Question: at which biaxial strain in its plane does the mean nearest-neighbour distance of SiP (single layer) reach 2.251 Å, within 0.001 Å? Calculations with PBEsol in VASP are used to find out. The available settings are -2, -1, 0, +1 and +2 %, and no others can be run.

Beginning with 0 %, the value comes out at 2.265 Å. Stretching a crystal usually moves its atoms apart. With the value too high, that points to -1 % as the next setting. Result: 2.258 Å. Straight-line estimate: -2.0 %. The run at -2 %, nearest to it, yields 2.251 Å. Target reached, and the search ends after three runs.